# Screening crystals of space group Imm2 by minimum direct gap

The question here is which of 9 crystals of space group Imm2 has a minimum direct gap of 0.8 eV, within 0.1 eV. The minimum direct gap is calculated one candidate at a time with SCAN in VASP 6.6.1. For the relaxation of the crystal structures, PBEsol was used, a different method from the one behind these values.

For every candidate, the mean atomic mass is already available, as shown below.

| candidate | mean atomic mass (u) |
|---|---|
| Ge3Sn3N8 | 49.0 |
| ZnCd2Hg2Te5 | 132.9 |
| B7As2P3N2 | 24.7 |
| Al2Ga2InSb5 | 91.7 |
| ZnCd2Hg2Se5 | 108.6 |
| YScGaN3 | 40.9 |
| Ga3P2N | 47.5 |
| AlGaInSb3 | 96.1 |
| Zn3Hg2SeS4 | 80.5 |

Earlier results for crystals of space group Imm2 show that those with a higher mean atomic mass mostly have a lower value of the minimum direct gap. This was used to guide the choice of candidates.

Al2Ga2InSb5 is calculated first, with a result of 0.4 eV. Since the result is below the target, a crystal with a lower mean atomic mass is chosen next. This is Zn3Hg2SeS4, whose mean atomic mass is 80.5 u, and it gives 0.8 eV. This result is close enough to the target of 0.8 eV, so the search ends with this crystal after two runs.